The task is to find, among 10 films that contain indium, a crystal whose ionisation energy is 5.181 eV to within 0.070 eV. Each candidate is calculated separately using VASP with LDA. The starting point was a set of structures relaxed earlier with PBE. Before choosing, I collected the band gap of each candidate from earlier calculations, as shown in the following table.

```
candidate       crystal structure    film  band gap (eV)
KInTe2(101)                I4/mcm  11.3 Å            1.2
GaInN2(010)                Pmc2_1   5.9 Å            0.8
InHO2(100)                 Pmn2_1  11.7 Å            1.4
AlIn2As3(100)               I-4m2   4.3 Å            1.5
InSb(110)             zinc blende   9.4 Å            0.6
InAlN2(010)                Pmc2_1   5.8 Å            1.1
Al2InP3(11-20)               P3m1   8.0 Å            1.4
Y2ScInN4(100)               I-4m2   9.6 Å            1.1
ScInS3(010)                    Cm   3.8 Å            2.0
InAs(10-10)              wurtzite   7.5 Å            0.7
```

For films that contain indium, the ionisation energy is mostly higher where the band gap is larger, according to earlier results. This guided my choice. First I calculated InHO2(100), and the ionisation energy is 6.702 eV. Since the result is too high, I moved to InSb(110), whose band gap is smaller at 0.6 eV. The result is 4.783 eV. From a linear estimate over the last two runs, the band gap should be about 0.8 eV. The closest remaining candidate is GaInN2(010) at 0.8 eV, which gives 5.510 eV. Drawing a straight line through the two latest results suggests a band gap of roughly 0.7 eV. The closest remaining crystal is InAs(10-10), at 0.7 eV, which yields 5.158 eV. This crystal meets the target of 5.181 eV, and I stopped the search here.